## Finding the biaxial strain in the (001) plane that gives MgCd3S4 (Cmmm) the wanted mean nearest-neighbour distance

We want the biaxial strain in the (001) plane at which MgCd3S4 (Cmmm) has a mean nearest-neighbour distance of 2.5992 Å, to within 0.0040 Å. To find it we run PBEsol in GPAW at several settings. The setup allows runs at -3.6, -2.4, -1.2 and 0 % and at nothing in between.

A first calculation at -1.2 % yields 2.6324 Å.
Our last value was too high, and since stretching a crystal usually moves its atoms apart, we know where to look next. The run at -3.6 % gives 2.5693 Å.
Fitting a straight line to the last two runs gives an estimate of about -2.5 %. We take -2.4 %, as close as we can get, and obtain 2.6016 Å.
This is close enough to the target of 2.5992 Å, and the search stops after three runs.